The search described here concerns the thickness of a film with (11-20) faces at which the density of states near the Fermi level of CoNi (WC type) attains 1.47 states/eV per atom, allowing a deviation of 0.02 states/eV per atom. It relies on calculations with LDA, run in SIESTA. Only the settings 3.7, 4.9, 6.1 and 7.4 Å are accessible to calculation.

The starting point is 7.4 Å, which gives 1.39 states/eV per atom. Because the initial run employed an extreme setting and its result fell short of the target, the search can continue in one direction only. The setting 6.1 Å is taken next and yields 1.42 states/eV per atom. Since the previous change was in the right direction but too small, the setting is advanced to 3.7 Å, where the result is 1.70 states/eV per atom. With the target bracketed by the runs at 3.7 Å and 6.1 Å, an intermediate setting of 4.9 Å is tried, giving 1.48 states/eV per atom. With this result the target of 1.47 states/eV per atom is met within the tolerance, and the search is complete.